# Finding the strain along [001] under uniaxial stress that gives Si4Ge5Sn (I-4m2) a target volume per atom

Which strain along [001] under uniaxial stress brings the volume per atom of Si4Ge5Sn (I-4m2) to 23.63 Å³, within 0.02 Å³? Calculations with PBE in CP2K can answer this. The available settings are limited to -1, 0, +1 and +2 %, so the answer has to be taken from among these.

At 0 %, the calculation gives 23.51 Å³. At this point the result is too low. It is known that stretching a crystal usually gives it more volume, so the search moves to +1 %. This gives 23.62 Å³. This meets the target within the tolerance. The search is complete after two runs.